The question is which of 14 crystals that contain tantalum has a mean nearest-neighbour distance of 2.0006 Å, within 0.0300 Å. The mean nearest-neighbour distance is calculated with SevenNet-0 in SevenNet, one candidate at a time. Here are the candidates with their mean atomic mass, which is known beforehand.

```
candidate   structure  mean atomic mass (u)
YTaO4            P2/c                    56
TaNbH2O6           R3                    37
TaSi2            Fddd                    79
TaCo2Ni          R-3m                    89
Ta8Nb2Ge5        C2/m                   133
ScTaO4           C2/m                    48
TiTaAl2          Pmmm                    71
Ta3VC4           C2/m                    80
TaO2           rutile                    71
TaPd3        P6_3/mmc                   125
ZrTaSi4          Amm2                    64
TaCd3      Cu3Au type                   130
TaNbMoP3         Amm2                    77
TaW              P2/m                   182
```

Earlier results for crystals that contain tantalum show that those with a higher mean atomic mass mostly have a larger mean nearest-neighbour distance. That is a useful guide when choosing the next candidate.

1. First up is TaPd3, with a mean nearest-neighbour distance of 2.7726 Å.
2. We are above the target, so I chose YTaO4, which has a lower mean atomic mass (56 u). The calculation gives 1.9924 Å.

So this crystal is the one, found after two runs.